**Determination of the biaxial strain in the (001) plane that yields a target volume per atom in GdScO3 (Pnma)**

For GdScO3 (Pnma), the biaxial strain in the (001) plane is sought at which the volume per atom comes to 12.91 Å³, with a tolerance of 0.02 Å³. The runs are MACE-MPA-0+D3(BJ) calculations performed in MACE 0.3.16. Only the settings 0, +1, +2 and +3 % are accessible to the calculations.

Starting at 0 %, the calculation returns 12.47 Å³. The current value is too low. It is known that stretching a crystal usually gives it more volume. The search therefore moves to +2 %, which yields 12.76 Å³.

From a linear estimate based on the last two runs, the target lies at about +3.0 %. The next run is therefore made at +3 %, the nearest available setting, and gives 12.90 Å³. The target, 12.91 Å³, is thus reached within the tolerance after three runs.

All runs discussed in this section are summarised in the table below, in the order of execution.

```
strain (%)  volume per atom (Å³)
0                          12.47
2                          12.76
3                          12.90
```